Goal: find the pressure at which SrTiAl2O6 (R32) has a lattice parameter a of 5.1982 Å, give or take 0.0020 Å. Method: rigid-ion Morse in LAMMPS 22 Jul 2025. For this check, the available settings are 0, 1.5, 3 and 6 GPa, so the answer has to come from one of those.

The first calculation, at 0 GPa, gives 5.2104 Å.

Pressure usually shortens the lattice parameters. Given that the value is too high, 3 GPa is the sensible next setting, and it gives 5.1845 Å.

The last two runs, joined by a straight line, hit the target at roughly 1.4 GPa. 1.5 GPa is the nearest setting I can use, and it gives 5.1971 Å.

That is within the tolerance, so the search stops here.